Which strain along [010] under uniaxial stress gives Ba2CuO3 (Immm) a uniaxial stress of 3.1 GPa, within 0.3 GPa? This is found by calculation, with PBEsol in SIESTA 5.4.2. Calculations are limited to -2.4, -1.2, +1.2 and +2.4 %.

The first run, at +1.2 %, gives 1.6 GPa.

So far the result is too low. It is known that more stretching needs more tensile stress. The search therefore moves to +2.4 %, which gives 3.0 GPa. That is within the tolerance, so the search ends here.